The mean nearest-neighbour distance of ScAlN2 (R3m) as a function of strain along [0001] under uniaxial stress: locating the target

We want the strain along [0001] under uniaxial stress at which the mean nearest-neighbour distance of ScAlN2 (R3m) comes to 1.960 Å, give or take 0.001 Å, and we are finding it with PBEsol in VASP. We can carry out the calculations at 0, +1, +2 and +3 %, and at no other settings.

First up is the run at 0 %, which gives 1.948 Å. So far the result is too low. Since stretching a crystal usually moves its atoms apart, we moved to +2 % next, and that gave 1.959 Å. This is close enough to the target of 1.960 Å, and we stop after two runs.